This section follows a search through 12 crystals of space group P3m1 for a transverse speed of sound of 2.42 km/s, with a tolerance of 0.09 km/s, where each candidate was calculated in turn with MACE-MPA-0 in MACE. Earlier calculations give the mean nearest-neighbour distance of every candidate, and these values are collected in the following table.

| candidate | mean nearest-neighbour distance (Å) |
|---|---|
| MgGeN2 | 1.8958 |
| AlGaInN3 | 1.9550 |
| EuAl2GaAs | 2.6690 |
| AlGa2As2N | 2.2139 |
| CoPdGe | 2.4746 |
| ZrHfTiSe6 | 2.6751 |
| MgZn5TeS5 | 2.3985 |
| Mg8TeSe3S4 | 2.5291 |
| Al3GaIn4P8 | 2.4419 |
| HfW5CN5 | 2.1872 |
| ZrTaC | 2.2365 |
| GaAuSe2 | 2.4939 |

Earlier results for crystals of space group P3m1 show that those with a larger mean nearest-neighbour distance mostly have a lower transverse speed of sound, and this guided the choice of candidates.

The first calculation, for Al3GaIn4P8, gives a transverse speed of sound of 3.10 km/s. Being too high, the result leads to ZrHfTiSe6, a candidate with a larger mean nearest-neighbour distance of 2.6751 Å. Its calculation gives 2.41 km/s. That matches 2.42 km/s within the tolerance, so this crystal is the one being looked for.